### Which of the crystals that contain carbon has the wanted density

Question: which of 10 crystals that contain carbon has a density of 3.220 g/cm³, within 0.300 g/cm³? We calculate the density with r2SCAN in VASP 6.6.1, one candidate at a time. The mean atomic mass of every candidate is already known:

```
candidate      structure  mean atomic mass (u)
Si3GeC4            P-43m                 25.62
NbC            rock salt                 52.46
Si3GeSn3Pb2C3         Cm                 80.29
Zr5AlSiC3            R3m                 54.72
SiC                 Iba2                 20.05
TaVCN               Pmm2                 64.48
HfC               P6_3mc                 95.25
NbSi7C8               Cm                 24.10
In2CO3          P6_3/mcm                 48.27
VWC                 P3m1                 82.26
```

In earlier results for crystals that contain carbon, mean atomic mass and density mostly rise together: a higher mean atomic mass, a higher density. That tells us where to look.

1. The first run, for TaVCN, gives 10.634 g/cm³.
2. Too high, so we go to a lower mean atomic mass: SiC (20.05 u), which gives 3.309 g/cm³.

That fits, so the search stops with this crystal after two runs.